## Target elastic constant C11: candidates from crystals that contain magnesium

Runs with PBEsol in GPAW are made on 15 crystals that contain magnesium, one candidate at a time, to find one with an elastic constant C11 of 73.16 GPa to within 5.00 GPa.

From earlier work, the formation energy of each candidate is as follows.

<table>
<tr><th>candidate</th><th>formation energy (eV/atom)</th></tr>
<tr><td>KMgSb (P4/nmm)</td><td>-0.596</td></tr>
<tr><td>MgTe (rock salt)</td><td>-0.822</td></tr>
<tr><td>KMgAs (P4/nmm)</td><td>-0.681</td></tr>
<tr><td>MgZnAsI (P3m1)</td><td>-0.418</td></tr>
<tr><td>MgHg2S3 (I-4m2)</td><td>-0.619</td></tr>
<tr><td>Mg3As2 (P-3m1)</td><td>-0.604</td></tr>
<tr><td>SrMgTe2 (P4/mmm)</td><td>-1.155</td></tr>
<tr><td>SrMgO2 (P4/mmm)</td><td>-2.431</td></tr>
<tr><td>Mg2GeO4 (P-3m1)</td><td>-2.329</td></tr>
<tr><td>MgZnSe2 (P-6m2)</td><td>-0.809</td></tr>
<tr><td>MgCd2HgSe4 (I-42m)</td><td>-0.638</td></tr>
<tr><td>MgO (zinc blende)</td><td>-2.613</td></tr>
<tr><td>MgZnSe2 (R-3m)</td><td>-0.815</td></tr>
<tr><td>MgSn2Br6 (P-31m)</td><td>-1.095</td></tr>
<tr><td>KMg2Ga (F-43m)</td><td>0.172</td></tr>
</table>

Among crystals that contain magnesium, a higher formation energy has mostly gone with a lower elastic constant C11 in earlier results. The search uses this as a guide. We begin with KMgSb. Its elastic constant C11 is calculated as 57.26 GPa. Since that is too low, MgZnSe2 (R-3m) is run next for its lower formation energy (-0.815 eV/atom). It gives 126.10 GPa. The last two results, joined by a straight line, point to a formation energy of about -0.647 eV/atom. Running MgCd2HgSe4 (-0.638 eV/atom), the nearest remaining, gives 61.80 GPa. By a linear estimate the target sits at a formation energy of about -0.669 eV/atom, so the next candidate is KMgAs, with -0.681 eV/atom, the nearest of those left. Result: 70.03 GPa. This crystal is the one sought, and the search ends.